### Finding a crystal with a chosen ionisation energy among films that contain phosphorus

This search covers 13 films that contain phosphorus. The target is an ionisation energy of 5.14 eV, within 0.04 eV, calculated with PBEsol in VASP 6.6.1 for one candidate at a time. The structures used were those relaxed previously with PBE, a separate method.

For each candidate, previous calculations provide the band gap, as shown below.

```
candidate             crystal structure                    film  band gap (eV)
In5Sb3P2(110)                         –  12 Å, P at the surface           0.25
AlBPN(11-20)                       P3m1                   9.5 Å           1.55
Si2P2O(010)                      Cmc2_1                  12.7 Å           0.98
NaSrP(10-10)                      P-62m                   6.7 Å           0.37
P2Te3(010)                         Pnma                   3.8 Å           1.18
Al2AsP(010)                          Cm                   4.0 Å           2.04
In4SbAsP2(010)                       Cm                  10.9 Å           0.68
AlGa2In3As3P3(10-10)               P31m                  18.5 Å           0.64
ZnSiAsP(11-20)                      R3m                   3.9 Å           0.48
Al2Ga3P5(11-20)                     R3m                   3.9 Å           1.98
In3SbP2(100)                      I-4m2                   6.6 Å           0.19
Al2In3P5(11-20)                     R3m                   6.1 Å           0.70
ZnGeP2(110)                       I-42d                   7.8 Å           0.67
```

Within films that contain phosphorus, earlier data show that crystals with a larger band gap mostly also have a higher ionisation energy. This is used to direct the search.

First, NaSrP(10-10) is calculated, giving 2.84 eV. This is too low, so a crystal with a larger band gap is taken next: Al2AsP(010), whose band gap is 2.04 eV. It gives 5.85 eV. From a straight line through the last two points, a band gap of about 1.65 eV is expected to meet the target. AlBPN(11-20) comes closest at 1.55 eV and gives 5.07 eV. Since the result is too low, Al2Ga3P5(11-20) is chosen next for its larger band gap of 1.98 eV. The result is 5.80 eV. The search ends here without a match. On the results so far and the rule guiding the search, the sought crystal should have a band gap between 1.55 eV and 1.98 eV, but none of the untried candidates falls in that range. The nearest result was that of AlBPN(11-20), at 5.07 eV.